Screening crystals that contain arsenic by minimum direct gap

Which of 16 crystals that contain arsenic has a minimum direct gap of 2.233 eV, within 0.050 eV? The minimum direct gap is calculated for one candidate at a time with HSE06@PBE in GPAW. Before these calculations, the structures had been relaxed with PBEsol, which is a different method.

The following table shows each candidate with its known mean atomic mass.

| candidate | mean atomic mass (u) |
|---|---|
| SrInAs (P3m1) | 92 |
| Ga6AsP5 (P3m1) | 54 |
| BaZn2AsP (P3m1) | 75 |
| Al5As2P3 (Imm2) | 38 |
| Al4GaAs5 (Imm2) | 55 |
| AlB5As2P4 (Cm) | 30 |
| SrAs2O6 (P-31m) | 37 |
| B4SbAsP2 (Pmm2) | 38 |
| AlB2As3 (I-4m2) | 46 |
| RbKY2Cd2As4 (Cm) | 83 |
| Al2Ga2SbAs3 (Fmm2) | 67 |
| Al4AsP3 (I-42m) | 34 |
| NaLiAs2Se4 (Cm) | 62 |
| Al2InAs3 (Imm2) | 66 |
| NaCaAs (P4/nmm) | 46 |
| AlIn3AsP3 (Aem2) | 67 |

For crystals that contain arsenic, earlier results give a useful rule: when the mean atomic mass is higher, the minimum direct gap is mostly smaller. The choice below follows this rule.

First, Al2InAs3 is calculated. The result is a minimum direct gap of 1.813 eV. This is too low, so the next candidate should have a lower mean atomic mass. We take Al4GaAs5, whose mean atomic mass is 55 u. It gives 2.140 eV. Linear estimate from the last two results: mean atomic mass about 52 u. The nearest remaining candidate, Ga6AsP5 at 54 u, gives 2.117 eV. Against the expected tendency, Ga6AsP5 moved the result away from the target. The mean atomic mass alone does not determine the outcome. The search goes on. To raise the result, we choose a lower mean atomic mass. The candidate AlB2As3 (46 u) gives 1.381 eV. For AlB2As3, the value went the wrong way, contrary to the rule of thumb. This shows that the mean atomic mass is not the only factor. We continue. To raise the result, we choose a lower mean atomic mass. The candidate AlB5As2P4 (30 u) gives 2.194 eV. This crystal meets the target of 2.233 eV within the tolerance. The search ends here, after five runs.